**Which of the crystals that contain tungsten has the wanted Fermi velocity?**

Out of 14 crystals that contain tungsten, which one has a Fermi velocity of 3.878 ×10⁵ m/s (within 0.200 ×10⁵ m/s)? To find out, we calculated the Fermi velocity for the candidates one after the other, using rev-vdW-DF2 in CP2K. The geometries were relaxed first, using PBEsol, and then kept fixed for these calculations. The known mean atomic mass values of the candidates are these:

```
candidate  structure  mean atomic mass (u)
HfWC            P3m1                124.78
WMo             Cmmm                139.90
TaWC            P3m1                125.60
VWN2            Imm2                 65.70
TiWC            P3m1                 81.24
W2Mo            Fmmm                154.54
NbWC            P3m1                 96.25
ZrWC            P3m1                 95.69
WSiGe           I4mm                 94.85
PdPtW           Imm2                161.78
TaW2            Fmmm                182.88
WMo2            Fmmm                125.25
WSiC2            R3m                 58.99
ReW2            Fmmm                184.63
```

Our choice was guided by earlier results for crystals that contain tungsten, where those with a higher mean atomic mass mostly also have a higher Fermi velocity.

We started with PdPtW, which gives 5.163 ×10⁵ m/s.

Since this is too high, the next candidate should have a lower mean atomic mass. We chose WMo (139.90 u) and got 7.826 ×10⁵ m/s.

With WMo the value moved the wrong way, even though the rule of thumb said otherwise. The mean atomic mass alone does not settle it, so we went on. With the result too high, the next choice is VWN2, which has a lower mean atomic mass (65.70 u). The calculation gives 3.977 ×10⁵ m/s.

That is close enough, so this is the one.